Adjusting pressure to reach a set mean nearest-neighbour distance in ScSb (rock salt)

The aim was to find the pressure at which the mean nearest-neighbour distance of ScSb (rock salt) reached 2.8656 Å, within 0.0030 Å. Calculations with PBEsol in the unnamed plane-wave code were used to answer this. The set of settings at which runs could be made was restricted to 0, 1.5, 3 and 6 GPa.

At 0 GPa, the first run gave 2.9020 Å. Because pressure usually brings the atoms closer together, a result that was too high indicated which side to search next. The workflow ran 1.5 GPa and obtained 2.8828 Å.

From the last two runs, a linear estimate placed the target near 2.8 GPa. The nearest available setting, 3 GPa, gave 2.8651 Å. This was within the tolerance of the target, and the search ended after three runs.